Goal: the pressure at which the linear thermal expansion coefficient at 300 K of ZrH2 (I4/mmm) reaches 4.52 ×10⁻⁶/K, within 0.09 ×10⁻⁶/K. Calculations with PBEsol in Quantum ESPRESSO answer this. The available settings are limited to 0, 5, 10 and 15 GPa.

We start at 0 GPa and obtain 5.35 ×10⁻⁶/K.

Result of the first run: too high, at the end of the range of settings. The search therefore continues on the one remaining side, with 10 GPa, which gives 4.02 ×10⁻⁶/K.

A straight line through the last two results meets the target at about 6.2 GPa, so we run at the nearest available setting, 5 GPa, and get 4.57 ×10⁻⁶/K.

This is within tolerance of the target, so the search ends.

Runs to date, in order of execution:

```
pressure (GPa),linear thermal expansion at 300 K (×10⁻⁶/K)
0,5.35
10,4.02
5,4.57
```